We look for a crystal with a work function of 4.416 eV, allowing 0.080 eV. There are 12 candidates, all films with (101) faces. The calculations use r2SCAN in VASP, one candidate at a time.

Each candidate has a known mean nearest-neighbour distance from earlier calculations. See the table.

| candidate | crystal structure | film | mean nearest-neighbour distance (Å) |
|---|---|---|---|
| Zr2Ni(101) | I4/mcm | 8.0 Å | 2.605 |
| RhPb2(101) | I4/mcm | 4.4 Å | 2.746 |
| PtO(101) | P4_2/mmc | 10.7 Å | 2.016 |
| BaRh2As2(101) | I4/mmm | 3.8 Å | 2.557 |
| CuO(101) | P4_2/mmc | 15.1 Å | 1.896 |
| Ta2Mo5(101) | I4/mmm | 9.4 Å | 2.636 |
| BaRu2As2(101) | I4/mmm | 11.8 Å | 2.603 |
| NiMo2(101) | I4/mcm | 3.7 Å | 2.367 |
| Hf2Ge(101) | I4/mcm | 8.2 Å | 2.748 |
| LaNi2As2(101) | I4/mmm | 7.6 Å | 2.435 |
| Zr2Rh(101) | I4/mcm | 10.5 Å | 2.682 |
| PtS(101) | P4_2/mmc | 6.0 Å | 2.277 |

Earlier results for films with (101) faces show that a larger mean nearest-neighbour distance mostly goes with a smaller work function. We use this to choose.

We begin with PtO(101) and get 5.511 eV. The value is too high. A larger mean nearest-neighbour distance should help, so we try NiMo2(101) (2.367 Å). It gives 4.437 eV. So this is the crystal we wanted. It meets 4.416 eV.